## Tuning the volume per atom of BaTiSO2 (P4/mmm) through the pressure

To find the pressure at which BaTiSO2 (P4/mmm) attains a volume per atom of 15.0 Å³, within 0.1 Å³, we performed a series of PBEsol calculations with GPAW. Since runs are possible only at 0, 2.5, 5 and 7.5 GPa, the answer is restricted to these values.

The search started from 0 GPa, which gives a value of 15.9 Å³. It is known that pressure lowers the volume per atom. As the current result was too high, this pointed to 2.5 GPa as the next setting, and the run there gave 15.6 Å³. From a linear estimate through the previous two runs, the target should lie at about 7.5 GPa. The closest setting that can be used is 7.5 GPa, and it gives 15.0 Å³. The result is thus within the tolerance, and the search concluded after three runs in total.